## Reaching a chosen transverse strain in Hf5TiN6 (P4/mmm) by adjusting the strain along [100] under uniaxial stress

We determine the strain along [100] under uniaxial stress at which the transverse strain of Hf5TiN6 (P4/mmm) reaches 0.437 % within 0.050 %, using PBEsol calculations in VASP. We considered exclusively the values -2, -1, +1 and +2 %.

The first run, at −1 %, gives 0.290 %.

The value so far is too low. Since a crystal that is stretched in one direction usually shrinks across it, the next run uses −2 % and gives 0.561 %.

Although the target of 0.437 % falls between the results for −2 % and −1 %, neither neighbouring setting is within the tolerance. The nearest result, 0.561 %, comes from −2 %. Interpolating linearly gives an estimate of about −1.5 %.